The question is which of 13 films that contain vanadium has a density of states near the Fermi level of 0.778 states/eV per atom, within 0.040 states/eV per atom. I calculated the density of states near the Fermi level with PBE in VASP, one candidate at a time.

These are the mean nearest-neighbour distance values from earlier calculations, one per candidate:

```
candidate       crystal structure                    film  mean nearest-neighbour distance (Å)
TaV(100)                     Cmmm                   6.4 Å                               2.6138
HfVAs(001)                      –  7 Å, As at the surface                               2.6422
Ta3V2N5(10-10)                  –   8 Å, V at the surface                               2.0494
VWC(100)                   Pmn2_1                   7.4 Å                               2.0116
VCo2NiSi2(100)             Pmn2_1                   7.3 Å                               2.2546
VCoSi(010)                   Pnma                   7.1 Å                               2.3021
ScVC2(10-10)                 R-3m                   5.3 Å                               1.8986
VWN2(100)                    Imm2                   5.7 Å                               2.0278
VCrNi4(010)                     –  7 Å, Cr at the surface                               2.4643
VNi2(110)                    Immm                  10.3 Å                               2.4591
VMoN2(11-20)                P-6m2                   4.2 Å                               2.0048
VP(10-10)               NiAs type                  13.6 Å                               2.3611
HfVO4(010)                   Cmmm                  13.3 Å                               1.9397
```

Earlier results for films that contain vanadium show that a larger mean nearest-neighbour distance mostly goes with a higher density of states near the Fermi level, so that's a useful guide for picking the next candidate. TaV(100) comes first, at 1.631 states/eV per atom. That's above the target. Next is VMoN2(11-20), whose mean nearest-neighbour distance is smaller at 2.0048 Å, and it gives 0.799 states/eV per atom. It's within the tolerance, so this is the one. Total: two runs.